The question here is which of 11 crystals of three elements has a maximum atomic spin moment of 4.4 μB, within 0.2 μB. We calculate the maximum atomic spin moment one candidate at a time with PBE in CP2K 2026.2.

From earlier calculations, we already know the volume per atom of each candidate:

```
candidate         structure  volume per atom (Å³)
HfCr3N4               Pm-3m                  9.90
ZnCuO2                P-4m2                 12.21
MnCdO2               P4/mmm                 12.62
MnCdS2                I-42d                 23.56
MnRu2Si             Heusler                 13.04
Al2CoCu                P4mm                 13.03
MnFeB8                 C2/m                  7.33
MnAg2Sn             Heusler                 19.18
AlCoCu2                P4mm                 12.05
Mn4SbAs3              P-6m2                 17.97
BaRuO3     cubic perovskite                 13.50
```

Among crystals of three elements, earlier results show that a larger volume per atom mostly comes with a larger maximum atomic spin moment. This guides which candidate we try next.

We begin with MnFeB8. The calculation gives 0.6 μB. With the value below the target, Mn4SbAs3 is tried next for its larger volume per atom of 17.97 Å³. The result is 3.7 μB. If we draw a straight line through the last two points, the target sits near a volume per atom of 20.37 Å³. The nearest remaining candidate is MnAg2Sn, at 19.18 Å³, which gives 4.4 μB. That settles it: this is the crystal we were looking for, found after three runs.